## A wanted mean nearest-neighbour distance for La2WMoN6 (Pmm2) by adjusting the pressure

The aim is the pressure at which La2WMoN6 (Pmm2) has a mean nearest-neighbour distance of 2.0336 Å, to within 0.0007 Å. Calculations use PBE in VASP 6.6.1. Only the settings 0, 2.5, 5 and 10 GPa are available for calculation, and no values in between can be run.

First, 0 GPa: the run gives 2.0189 Å. The opening run, at the extreme setting, gave a value below the target. That leaves settings on a single side, and 2.5 GPa came next, with a result of 2.0259 Å. The last two runs, joined by a straight line, point to about 5.2 GPa. At 5 GPa, the nearest available setting, the result is 2.0317 Å. The last step went the right way but not far enough, so 10 GPa comes next. It gives 2.0336 Å. Since the result is within the tolerance, the search ends.